This work finds, by PBE calculations with VASP 6.6.1, the biaxial strain in its plane for which the mean nearest-neighbour distance of TiSe2 (single layer) equals 2.572 Å to within 0.001 Å. Within this study, simulations are restricted to -0.5, 0, +0.5 and +1 %.

At -0.5 %, the initial calculation yields 2.562 Å.

Physical reasoning sets the next step: stretching a crystal usually moves its atoms apart. As the value is too low, the search continues at 0 % and obtains 2.565 Å.

From a straight line through the two latest results, the target lies near +1.17 %. We use +1 %, the closest setting, and obtain 2.572 Å.

This lies within the tolerance of the target, so the search ends after three runs.

The complete sequence of calculations is summarized in the following table, in order of execution.

```
strain (%)	mean nearest-neighbour distance (Å)
-0.5	2.562
0	2.565
1	2.572
```